Looking for a target Debye temperature among crystals that contain germanium

Using r2SCAN in the unnamed code, we calculate the Debye temperature of 9 crystals that contain germanium one by one until one comes within 10.00 K of 222.30 K. From previous calculations, we already know the volume per atom of every candidate. They are listed below.

| candidate | structure | volume per atom (Å³) |
|---|---|---|
| ZnGeAs2 | I-42d | 22.5 |
| VRuGe2 | Heusler | 14.2 |
| SiGe5N8 | I-4 | 11.0 |
| Sc4Au4Ge3Sn | P-43m | 20.8 |
| Sc4Ga2Ge3O15 | Cc | 12.1 |
| GeO2 | P3_221 | 13.6 |
| Cu4GeTe5 | R-3m | 21.4 |
| GeSn2Te2Se2 | C2/m | 28.3 |
| Cu2GeTe3 | Imm2 | 26.8 |

The choice is guided by a trend seen in earlier results for crystals that contain germanium: the ones with a larger volume per atom mostly have a lower Debye temperature.

Our first calculation is for GeSn2Te2Se2. The result is 183.08 K. That is too low. The next candidate, Cu2GeTe3, has a smaller volume per atom (26.8 Å³) and gives 227.52 K. So this crystal matches within the tolerance, and the search stops here.